The aim is to find the biaxial strain in the (110) plane at which LiCl (rock salt) has a minimum direct gap of 8.20 eV, to within 0.03 eV. Calculations were carried out with B3LYP+D3(BJ) in the unnamed code. The crystal structures used here had previously been relaxed with PBEsol. Calculations are available only at 0, +1.5, +3 and +4.5 %.

The first run, at 0 %, gives 8.41 eV.

The value from the first run, taken at an end of the range, was too high. Since the search cannot go further in that direction, it proceeds to +3 %, where the value is 7.98 eV.

A straight line through the last two runs reaches the target at about +1.5 %. The nearest available setting, +1.5 %, gives 8.20 eV.

The result is within the tolerance, so no further runs are needed. The search required three runs in total.